A search was made for the biaxial strain in the (110) plane that brought the volume per atom of Rh (fcc) to 13.55 Å³, within 0.04 Å³, using calculations with TPSS in VASP. The calculations were restricted to -2, -1, 0, +1 and +2 %, and no other settings were available.

The first run, at +1 %, gave 13.95 Å³. The current value was too high, and because stretching a crystal usually gives it more volume, the search turned to the side this implied. At 0 % the result was 13.75 Å³. Drawing a straight line through the two most recent results gave an estimate of about -1.0 %. At -1 %, the nearest setting available, the value was 13.56 Å³. The value was within the tolerance, so the search concluded after three runs.